# A crystal with the target surface energy among films that contain iron

Which of these 10 films that contain iron has a surface energy of 2.9 J/m², within 0.1 J/m²? I answered this with PBEsol calculations in VASP 6.6.1, one candidate after another. For reference, here is the mean nearest-neighbour distance of every candidate from earlier calculations.

<table>
<tr><th>candidate</th><th>crystal structure</th><th>film</th><th>mean nearest-neighbour distance (Å)</th></tr>
<tr><td>MnFe2Co(110)</td><td>P4mm</td><td>5.9 Å</td><td>2.366</td></tr>
<tr><td>FeSb(10-10)</td><td>NiAs type</td><td>6.8 Å</td><td>2.491</td></tr>
<tr><td>Fe2Co(100)</td><td>Fmmm</td><td>7.0 Å</td><td>2.357</td></tr>
<tr><td>FeTe(11-20)</td><td>NiAs type</td><td>8.0 Å</td><td>2.501</td></tr>
<tr><td>Fe3Co(010)</td><td>Cmmm</td><td>5.9 Å</td><td>2.394</td></tr>
<tr><td>MnFe3NiPt(110)</td><td>P4mm</td><td>3.6 Å</td><td>2.419</td></tr>
<tr><td>Fe2NiRu(110)</td><td>P4/mmm</td><td>6.3 Å</td><td>2.428</td></tr>
<tr><td>FeNiB2(110)</td><td>Amm2</td><td>4.1 Å</td><td>1.882</td></tr>
<tr><td>FeCoNi2(110)</td><td>Pmmm</td><td>6.0 Å</td><td>2.422</td></tr>
<tr><td>FeNi(11-20)</td><td>WC type</td><td>3.7 Å</td><td>2.378</td></tr>
</table>

I rely on a trend seen in earlier results for films that contain iron: those with a larger mean nearest-neighbour distance mostly have a lower surface energy.

For FeSb(10-10), the first candidate, I get 1.4 J/m².

The value falls short, so the next candidate is Fe2Co(100), with the smaller mean nearest-neighbour distance of 2.357 Å. I get 2.9 J/m².

This crystal meets the target within the tolerance, and I stopped after two runs.